**Density among crystals of three elements**

Among 12 crystals of three elements, which one has a density of 8.3 g/cm³, within 0.3 g/cm³? Calculations with PBEsol in GPAW check one candidate at a time. For every candidate, the mean atomic mass is already available:

```
candidate          mean atomic mass (u)
BSbN2 (P3m1)                      40.15
Li6ICl5 (Cmmm)                    28.82
In2FeO4 (spinel)                  49.93
TaSiGe (Fdd2)                     93.89
In2SbF (P4/nmm)                   92.60
BaAg2S2 (P-3m1)                   83.44
In5Ag2Sn (P4mm)                  113.57
YGaTl (P-62m)                    121.00
In2BrF (P4/mmm)                   82.14
Zn3Pt10Sn3 (Amm2)                156.44
Cu2SnSb (Cmmm)                    91.89
LuRh3B (Pm-3m)                    98.90
```

Earlier results for crystals of three elements help here. In these, the density is mostly higher when the mean atomic mass is higher.

Li6ICl5 is calculated first. Its density is 2.6 g/cm³. The value is too low. A higher mean atomic mass should help, so we try BaAg2S2 (83.44 u). It gives 6.0 g/cm³. From the last two results, a straight line points to a mean atomic mass near 120.39 u. YGaTl is nearest among the rest, at 121.00 u. It gives 8.8 g/cm³. The last two results give a straight line. The target lies at a mean atomic mass of about 114.29 u. Of the candidates left, In5Ag2Sn is closest (113.57 u). It gives 8.3 g/cm³. This crystal fits. The search stops here.